At which biaxial strain in the (0001) plane does the Fermi velocity of Hf2CN (R-3m) come to 8.95 ×10⁵ m/s, within 0.01 ×10⁵ m/s? We answer this with PBEsol calculations in VASP 6.6.1. Runs are available at -3, -2, -1 and 0 % and at no other setting.

A first calculation at 0 % gives 9.11 ×10⁵ m/s.

The opening run at the edge of the range returns a value above the target. That leaves settings on one side only, and -2 % comes next, with a result of 9.01 ×10⁵ m/s.

A straight line through the last two runs reaches the target at about -3.2 %. The nearest available setting, -3 %, gives 8.95 ×10⁵ m/s.

This is within the tolerance, so the search ends.